We wanted to find the biaxial strain in the (0001) plane at which the volume per atom of Cd7Se2S5 (R3m) came to 26.7 Å³, within 0.1 Å³, and answered this with PBE calculations in Quantum ESPRESSO. The available settings were -4.5, -3, -1.5 and 0 %, and no calculations were made between or beyond them.

Starting at 0 %, we found 27.2 Å³. Given a value that was too high, and given that stretching a crystal usually gives it more volume, the search moved to -3 %. The calculation returned 26.2 Å³.

The linear estimate from the last two runs was about -1.5 %. The closest setting available was -1.5 %, and it gave 26.7 Å³. The value was within the tolerance of the target, which ended the search.